Calculations at the PBE level with the unnamed code were used to find the uniaxial strain along x for which the energy above the undeformed crystal of SnO2 (rutile) equals 2.5 meV/atom to within 0.3 meV/atom. The available settings are restricted to +0.6, +1.2, +1.8, +2.4 and +3 %.

The first calculation, performed at +1.2 %, yielded 1.2 meV/atom.

The value obtained so far was too low. Since the energy rises as the crystal is deformed further, the search moved to +1.8 %, which gave 2.6 meV/atom.

The deviation from the target of 2.5 meV/atom is smaller than the tolerance, and the search was stopped at this point.